We determine the biaxial strain in the (111) plane at which the in-plane stress of Ge (diamond) reaches -3.08 GPa, within 0.30 GPa, using PBE calculations in VASP. Calculations are available only at -2, -1, +1 and +2 %.

We begin at -1 %, which gives -1.52 GPa.

The value so far is too high. Since more stretching needs more tensile stress, the next run used -2 %, which gave -3.23 GPa. This value falls within the tolerance, and no further runs are needed.